Which of 15 crystals of space group Pm-3m has a maximum zone-centre phonon frequency without LO shift of 684 cm⁻¹, within 30 cm⁻¹? We calculate the maximum zone-centre phonon frequency without LO shift for one candidate at a time with PBEsol in the unnamed code.

The table below summarizes what earlier calculations give for the volume per atom of each candidate.

```
candidate  volume per atom (Å³)
ThB6                        9.7
TaNb3C4                    11.0
La3ZrO                     25.0
Ca3GaO                     21.3
V3CdN                      12.5
Sc3GaO                     15.9
Ti3CdN                     14.1
In4Se3S                    23.9
ScRh3C                     13.2
Hf3TaC4                    11.8
HfNb3CN3                   10.9
In8Ag3Au                   23.5
SnPb3O                     25.0
ZrV3C4                      9.8
Hf3CuN4                    11.0
```

The choice is guided by earlier results for crystals of space group Pm-3m: those whose volume per atom is larger mostly have a maximum zone-centre phonon frequency without LO shift that is lower.

Starting with Ca3GaO, the calculation gives 297 cm⁻¹.

Too low, so a smaller volume per atom is called for. The next choice is ScRh3C, at 13.2 Å³, and it yields 443 cm⁻¹.

With the result below the target, we try ThB6, whose volume per atom of 9.7 Å³ is smaller. Its result is 1356 cm⁻¹.

A linear estimate through the two most recent results gives a volume per atom of about 12.3 Å³. Of the candidates still available, V3CdN lies nearest at 12.5 Å³, and its result is 668 cm⁻¹.

So this crystal is the one sought, found in four runs.